Finding the strain along [100] under uniaxial stress at which Sr2ZrHfN4 (C2/m) reaches a target minimum direct gap

For Sr2ZrHfN4 (C2/m), which strain along [100] under uniaxial stress brings the minimum direct gap to 1.580 eV? We accept a result within 0.010 eV. Calculations are done with HSE06@PBE, using GPAW. The atomic positions and cells were first relaxed with PBEsol. The setting is limited to a fixed set. It can take 0, +1.5, +3 and +4.5 %, and nothing in between.

Starting at 0 % gives 1.711 eV. The first run used the setting at one end of the range, and its value came out too high. Only settings on one side remain, so +3 % is next. It gives 1.580 eV. This meets the target of 1.580 eV. The search took two runs.